One at a time, 11 films with (110) faces are calculated with HSE06@PBE in GPAW 26.7.0 until one has an electron affinity of 4.34 eV, within 0.10 eV. The structures were relaxed beforehand with PBEsol.

Earlier calculations give the band gap of each candidate:

```
candidate         crystal structure                     film  band gap (eV)
GaAs(110)               zinc blende                   14.1 Å            1.3
BeO(110)                   P4_2/mnm                    8.2 Å            7.0
ZrHfO4(110)                  I4_1/a                    7.1 Å            5.6
RbK2Cl3(110)                 I4/mmm                    6.3 Å            6.1
NaBr(110)                 rock salt                    4.2 Å            5.0
Al2SbAs(110)                      –   9 Å, As at the surface            1.4
GeSe2(110)                    I-42d                    8.1 Å            2.4
Li3Al3H2F10(110)                  –    9 Å, H at the surface            7.1
In5As2P3(110)                     –  10 Å, As at the surface            1.5
NaAgCl2(110)                 P4/mmm                    8.3 Å            3.0
AlAgSe2(110)                  I-42d                    6.3 Å            2.1
```

For films with (110) faces, earlier results link a larger band gap to lower values of electron affinity in most cases, which guides the choice of candidate.

1. The search starts with BeO(110): 1.44 eV.
2. The value is too low, so AlAgSe2(110) is tried next for its smaller band gap of 2.1 eV. It gives 4.37 eV.

This crystal is the one looked for, found after two runs.